Among 12 crystals that contain niobium, which one reaches a c-axis product of resistivity and mean free path of 9.177 ×10⁻¹⁶ Ω m² within 0.300 ×10⁻¹⁶ Ω m²? The c-axis product of resistivity and mean free path is calculated for a single candidate at a time, using r2SCAN in the unnamed code. The table below gives the Fermi velocity for each candidate, as obtained in earlier calculations.

| candidate | structure | mean Fermi velocity (×10⁵ m/s) |
|---|---|---|
| TiNbSi | P3m1 | 4.1 |
| Nb2AlN | R-3m | 2.8 |
| NbAu2 | I4/mmm | 3.9 |
| NbRu2 | I4/mmm | 4.6 |
| ZrNbC2 | P4/mmm | 7.1 |
| NbAlRhMo | P4mm | 2.9 |
| NbAlN2 | P3m1 | 3.0 |
| Nb2RuMo | P4/mmm | 4.3 |
| NbRhIr2 | P4/mmm | 6.4 |
| NbVMo2 | P4/mmm | 6.8 |
| TaNbC2 | R-3m | 7.7 |
| NbVCN | R3m | 4.7 |

Among crystals that contain niobium, a higher Fermi velocity has mostly gone together with a smaller c-axis product of resistivity and mean free path in earlier results. This helps us decide which candidate to try.

Our first choice is Nb2AlN. Its c-axis product of resistivity and mean free path is 33.292 ×10⁻¹⁶ Ω m². That is too high, so next comes a crystal with a higher Fermi velocity: TaNbC2, whose Fermi velocity is 7.7 ×10⁵ m/s. It gives 9.266 ×10⁻¹⁶ Ω m². TaNbC2 meets the target with 9.266 ×10⁻¹⁶ Ω m², after two runs.